# Target maximum gap near the Fermi level for Al5GaAs6 (Cm): scan of share of Al replaced by Pb

Calculations with r2SCAN in GPAW determine the share of Al replaced by Pb that brings the maximum gap near the Fermi level of Al5GaAs6 (Cm) to 1.8 eV within 0.1 eV. Calculations can be run at 0, 6.67, 10 and 20 % and at no other settings.

Starting at 10 %, the result is 0.6 eV. The result is too low, but a single run does not give the direction. At 0 %: 1.9 eV. That matches 1.8 eV within tolerance, and the search stops here, after two runs.